Target: a volume per atom of 13.260 Å³ for CaF2 (fluorite), within 0.020 Å³, set by share of Ca replaced by Cd. Runs use vdW-DF-cx in SIESTA. Runs can be performed at 0, 25, 50, 75 and 100 % and at no other setting.

At 100 %, the first result is 12.967 Å³. The first run sat at one end of the settings and fell short of the target. Only one side is left to search, so 75 % comes next, with 13.111 Å³.

A linear estimate from the last two runs puts the target near 49 %. The closest setting available is 50 %, which gives 13.249 Å³. At 50 %, 13.249 Å³ meets the target of 13.260 Å³, after three runs.

The following table collects each run described, in chronological order.

```
share replaced (%)  volume per atom (Å³)
100                               12.967
75                                13.111
50                                13.249
```